This section seeks the biaxial strain in the (010) plane that brings the mean nearest-neighbour distance of AuTe2I (Pmma) to 2.871 Å, within 0.002 Å. The calculations are done with PBE+D3(BJ) in CP2K. Only the settings -3, -1.5, 0, +1.5 and +3 % were available for the runs.

Starting at -3 %, the calculation gives 2.863 Å.

It is known that stretching a crystal usually moves its atoms apart. With the present value too low, the next run therefore uses -1.5 %, which yields 2.872 Å.

Since this result is close enough to the target of 2.871 Å, the search ends.

An interpolation between the runs puts exactly 2.871 Å at about -1.67 %.